The share of P replaced by Te needed for a set distance to the site's neighbours of RuPSe (P2_1/c)

Which share of P replaced by Te brings the distance to the site's neighbours of RuPSe (P2_1/c) to 2.3892 Å within 0.0080 Å? r2SCAN+D3(BJ)-ATM runs in the unnamed plane-wave code decide it. The settings are limited to 0, 8.33, 12.5 and 25 %.

The first setting, 12.5 %, gives 2.5343 Å. The result is too high. To find the direction, a run at 0 % follows: 2.3899 Å. This is within tolerance, and the search ends after two runs.